### Selecting one of the crystals that contain lead by its volume per atom

Which of 16 crystals that contain lead has a volume per atom of 21.6 Å³, within 1.0 Å³? The volume per atom is calculated for one candidate at a time, with r2SCAN in the unnamed plane-wave code. The mean atomic mass is already available for each candidate. It is shown in the table.

\begin{tabular}{lrr}
\hline
candidate & structure & mean atomic mass (u) \\
\hline
Sr4SnPbO8 & C2/m & 57.5 \\
Ba3Hf2PbO9 & P4/mmm & 74.7 \\
GePb4C3 & P-43m & 117.2 \\
CsPbBr3 & Pnma & 116.0 \\
Ti2SnPbO6 & P4/mmm & 51.8 \\
SrIr2PbO6 & Pmn2\_1 & 77.5 \\
SrZr2PbO6 & I-42m & 57.3 \\
MgPb2TeSe2 & Immm & 120.7 \\
Pb4TeS3 & R-3m & 131.6 \\
GeSnPb4 & P3m1 & 170.0 \\
SrHf2PbO6 & I-42m & 74.8 \\
Si5PbN8 & R-3m & 32.8 \\
Cd3PbS4 & Pm-3m & 84.1 \\
Sn3Pb3Te5S & Pmmm & 137.3 \\
Cd4PbTe5 & C2/m & 129.5 \\
Zn2PbTe2Se & Cm & 112.0 \\
\hline
\end{tabular}

Earlier results for crystals that contain lead show that those with a higher mean atomic mass mostly have a larger volume per atom. This trend guided the choice of candidates. The first candidate is MgPb2TeSe2. Its volume per atom is 28.2 Å³. This lies above the target. A lower mean atomic mass is needed. Cd3PbS4 has 84.1 u and gives 21.9 Å³. The crystal meets the condition. The search took two runs.